Search over 11 crystals of space group Pbam for a volume per atom of 14.4 Å³, to within 0.8 Å³. Calculations: PBE in VASP, one crystal at a time.

Known mean atomic mass for all candidates:

| candidate | mean atomic mass (u) |
|---|---|
| Na2Te2H | 60 |
| PtS2 | 86 |
| SiC | 20 |
| Al2Pt | 83 |
| LiSn2 | 81 |
| CdSb2O4 | 60 |
| SiBi2Te5 | 136 |
| SiO2 | 20 |
| BeS | 21 |
| In2SiS | 72 |
| Hg2TeF2 | 113 |

Guide for the search: among crystals of space group Pbam, the mean atomic mass and the volume per atom have mostly risen together in earlier results, a higher mean atomic mass going with a larger volume per atom.

First candidate: SiO2, volume per atom 12.2 Å³. Result below target. Next candidate BeS, whose mean atomic mass of 21 u is higher. It gives 14.8 Å³. This crystal meets the target of 14.4 Å³. Search ended after two runs.